We're searching for the biaxial strain in the (001) plane that gives NiPS3 (C2/m) a volume per atom of 17.81 Å³, plus or minus 0.03 Å³, by running rev-vdW-DF2 in VASP at several settings. We can only run the calculation at a fixed set of settings, namely -1, -0.5, 0, +0.5 and +1 %.

Starting at +0.5 %, the result is 18.24 Å³. The value so far is too high. We know that stretching a crystal usually gives it more volume, so the next setting should lie on the side that corrects this. That points to -0.5 %, which gives 17.96 Å³. Using a straight line through the two latest runs, we'd expect the target at about -1.04 %. We run the nearest setting, -1 %, and get 17.82 Å³. This is close enough to the target of 17.81 Å³, and we can stop.